Tuning the volume per atom of Al4In2Sb3N3 (P3m1) by pressure

The aim is to find the pressure at which Al4In2Sb3N3 (P3m1) has a volume per atom of 18.143 Å³ to within 0.080 Å³. Each run is an rVV10+SOC calculation in the unnamed code. The accessible settings are limited to 0, 2, 4 and 6 GPa.

Starting from 2 GPa gives 19.081 Å³. The value so far is too high. Since pressure lowers the volume per atom, the next run uses 6 GPa, which gives 18.157 Å³. The tolerance is met, and the search concludes.